Problem: at which biaxial strain in the (110) plane does the density of CdTe (rock salt) reach 7.133 g/cm³, to within 0.010 g/cm³? This is answered by calculations with r2SCAN in GPAW 26.7.0. Restrict the search to -1.5, -0.75, 0, +0.75 and +1.5 %, since these are the only settings at which runs can be carried out.

The first run, at -1.5 %, gives 7.247 g/cm³. So far the result is too high, and stretching a crystal usually lowers its density. This points to -0.75 %, where we obtain 7.188 g/cm³.

Linearly, the target would lie at about -0.05 %. The closest setting available is 0 %. It gives 7.130 g/cm³. That is close enough to the target, so we stop here.